I looked for a Young's modulus of 56.3 GPa, within 8.0 GPa, among 13 crystals of two elements. Each candidate was calculated in turn, using WC in SIESTA.

From earlier calculations, the candidates have the following volumes per atom.

```
candidate,volume per atom (Å³)
MgZr (CsCl type),21.3
ZnTe (zinc blende),28.8
WMo (CsCl type),15.7
AgAu (P4/mmm),16.9
In2S3 (R-3c),22.4
NbW (CsCl type),16.6
ZnAg3 (Cu3Au type),16.1
InSb (wurtzite),35.2
ZnSe2 (Pa-3),20.8
InP (zinc blende),25.9
InBi (P4/nmm),30.0
HgTe (rock salt),26.4
HgSe (zinc blende),29.8
```

Earlier results for crystals of two elements show that those with a larger volume per atom mostly have a lower Young's modulus. I used that to pick the next candidate.

The first candidate was ZnAg3. Its Young's modulus came out at 96.9 GPa.

The result was above the target. So I went to a larger volume per atom and chose AgAu (16.9 Å³). That gave 108.0 GPa.

The rule of thumb failed for AgAu. Its result moved away from the target, so volume per atom doesn't decide everything. The search went on. As the value is too high, the search moved to a larger volume per atom, choosing ZnSe2 (20.8 Å³). The calculation gave 92.4 GPa.

A straight line through the last two results puts the target at a volume per atom of about 29.8 Å³. Of those left, HgSe comes nearest, at 29.8 Å³. It gave 30.7 GPa.

A straight line through the two latest results hits the target at a volume per atom of about 26.1 Å³. The best match left is InP, at 25.9 Å³, and it gave 81.9 GPa.

Drawing a straight line through the last two points gives a volume per atom of roughly 27.9 Å³. ZnTe, at 28.8 Å³, is the nearest one left. It gave 59.5 GPa.

This one fits, so I stopped here.